The task: find the strain along [110] under uniaxial stress at which the transverse strain of InTe (rock salt) comes to -0.3 %, within 0.1 %. The runs use LDA in SIESTA 5.4.2. The choice of settings is fixed. Calculations can be done at -2, -1, +1 and +2 %, and at no other values.

We start at -2 %. The result is 0.7 %. We know that a crystal that is stretched in one direction usually shrinks across it. The current value is too high. This points to -1 % as the next setting. The result is 0.3 %. The linear estimate from the last two runs is +0.5 %. Nearest to that is +1 %, which gives -0.3 %. This is within the tolerance. The search ends.